Screening films that contain molybdenum by surface energy

We search 10 films that contain molybdenum for a surface energy of 2.30 J/m² within 0.07 J/m², calculating each candidate separately with PET-OMat-S in UPET. Earlier calculations give the mean nearest-neighbour distance of each candidate, listed below.

| candidate | crystal structure | film | mean nearest-neighbour distance (Å) |
|---|---|---|---|
| TiMo5(100) | P2/m | 8.2 Å | 2.587 |
| ZrMoN2(11-20) | P-6m2 | 7.5 Å | 2.120 |
| WMo2C3(010) | Cm | 4.3 Å | 2.076 |
| CoMoGe2(100) | P2_1 | 9.6 Å | 2.376 |
| TiFe2Mo(110) | P4/mmm | 4.2 Å | 2.400 |
| TaMo2(100) | Fmmm | 7.9 Å | 2.640 |
| TiMo2Si6(001) | C222 | 6.5 Å | 2.513 |
| TiMo2(010) | Fmmm | 4.6 Å | 2.542 |
| Nb2WMo2(0001) | R-3m | 9.2 Å | 2.659 |
| LiMoC2(11-20) | R-3m | 4.6 Å | 2.043 |

Among films that contain molybdenum, a larger mean nearest-neighbour distance mostly goes with a higher surface energy, according to earlier results. The search uses this to pick candidates.

We start with TiMo5(100), whose surface energy comes out as 3.09 J/m². Since the value is too high, we move to a smaller mean nearest-neighbour distance and calculate CoMoGe2(100) (2.376 Å), which yields 1.75 J/m². A linear estimate from the last two results places the target near a mean nearest-neighbour distance of 2.463 Å. The closest remaining candidate is TiMo2Si6(001), at 2.513 Å, which yields 1.85 J/m². The result falls short of the target. We pick TiMo2(010), with a larger mean nearest-neighbour distance of 2.542 Å, and obtain 2.34 J/m². This meets the target: TiMo2(010) gives 2.34 J/m².